The task is to pick from 9 crystals of space group R-3m that contain arsenic the one whose formation energy is -0.758 eV/atom, to within 0.100 eV/atom. Each candidate in turn is calculated with LDA, using VASP. From earlier calculations, the candidates have these volumes per atom:

| candidate | volume per atom (Å³) |
|---|---|
| In2AsP | 20.98 |
| NaAs3 | 31.37 |
| Ru6GeAs | 13.61 |
| NaAsF4 | 11.88 |
| Al2AsP | 16.78 |
| MgHfAs2 | 19.56 |
| GaAlAs2 | 18.15 |
| Sc2AsO | 14.55 |
| Ga2AsP | 17.19 |

A guide for crystals of space group R-3m that contain arsenic: when the volume per atom is larger, the formation energy is mostly higher. Earlier results show this.

The first calculation, for Sc2AsO, gives a formation energy of -2.218 eV/atom.

The result falls short of the target, so a larger volume per atom is needed. In2AsP has 20.98 Å³ and gives -0.054 eV/atom.

A linear estimate from the last two points gives a volume per atom of about 18.89 Å³. Of those left, MgHfAs2 comes nearest, with 19.56 Å³. It gives -0.792 eV/atom.

This crystal fits. No further candidate is needed.